The question here is at which share of Sb replaced by Bi the volume per atom of SbAs (C2/m) reaches 29.097 Å³, within 0.100 Å³. We answer it with PBE calculations in the unnamed code. The list of possible settings is short: 0, 16.7, 66.7, 83.3 and 100 %. Nothing outside that list can be run.

At 16.7 %, our first calculation comes out at 27.406 Å³.

The result is too low, and we need a second point to know which way to move. At 66.7 % we get 28.674 Å³.

A straight line through the last two runs reaches the target at about 83 %. The nearest setting we can use is 83.3 %, and it gives 29.076 Å³.

That is within the tolerance of the target, so the search ends here.